Among 13 crystals of space group R-3m, the aim is one with a transverse speed of sound of 2.399 km/s, give or take 0.100 km/s. The transverse speed of sound is calculated with PET-MAD-S 1.6 in UPET for one candidate after another.

The table below lists the mean atomic mass of each candidate, known beforehand.

| candidate | mean atomic mass (u) |
|---|---|
| Ru2SiGe | 75.7 |
| MgPd | 65.4 |
| Y2ScInN4 | 49.2 |
| Ta2Nb2WC5 | 79.2 |
| MgSn2Bi2 | 135.9 |
| ScInTe2 | 103.7 |
| Ca3La3Pb2 | 118.9 |
| MoSn3S8 | 59.0 |
| Hf2Nb3N5 | 70.6 |
| Al2In5N7 | 51.9 |
| ScTiN2 | 30.2 |
| Ta2AlC | 100.2 |
| HfZn3Ga3 | 83.4 |

Earlier results for crystals of space group R-3m show that those with a higher mean atomic mass mostly have a lower transverse speed of sound, which helps guide the choice.

Starting with Y2ScInN4, the calculation gives 4.127 km/s. Since the value is above the target, HfZn3Ga3 follows, its mean atomic mass of 83.4 u being higher. It returns 2.457 km/s. This is the crystal the search was looking for, found after two runs.